Goal of this search: a product of resistivity and mean free path of 8.521 ×10⁻¹⁶ Ω m² for Ag (fcc), with a tolerance of 0.006 ×10⁻¹⁶ Ω m². The setting varied is biaxial strain in the (001) plane. Calculations use r2SCAN in the unnamed code. Only a limited set of settings is available. It consists of -1.5, -0.75, 0, +0.75 and +1.5 %.

The search begins at 0 %, with a result of 8.487 ×10⁻¹⁶ Ω m². Below target. To learn which way to move, a second run is made at -0.75 %. It gives 8.446 ×10⁻¹⁶ Ω m². The linear estimate from the last two runs is +0.62 %. Nearest to that is +0.75 %, which gives 8.503 ×10⁻¹⁶ Ω m². By a straight line through the last two points, the target lies at about +1.22 %. The run at +1.5 %, the nearest setting, gives 8.532 ×10⁻¹⁶ Ω m². At this point the search stops. Neither +0.75 % nor +1.5 % is within the tolerance, although 8.521 ×10⁻¹⁶ Ω m² lies between their results. The two are neighbours. Closest is +1.5 %, with 8.532 ×10⁻¹⁶ Ω m². Interpolating linearly gives about +1.22 % for the target.

All runs so far appear in the next table. They are given in the order in which they were made.

```
strain (%)  resistivity × mean free path (×10⁻¹⁶ Ω m²)
0                                                8.487
-0.75                                            8.446
0.75                                             8.503
1.5                                              8.532
```